**Finding the biaxial strain in the (11-20) plane at which CrAgSe2 (R3m) reaches a target mean nearest-neighbour distance**

The aim of this numerical experiment is to find the biaxial strain in the (11-20) plane at which the mean nearest-neighbour distance of CrAgSe2 (R3m) reaches 2.53 Å, within 0.01 Å, using PBE calculations in GPAW. The setup permits computations at -3, -1.5, 0, +1.5 and +3 %, and no further settings are included in the series.

The search opens with a run at 0 %, which gives 2.55 Å.
As the current result is too high and stretching a crystal usually moves its atoms apart, the search continues on the side this indicates, with -1.5 %. That run gives 2.53 Å.
With this value inside the tolerance, the search is complete after two runs.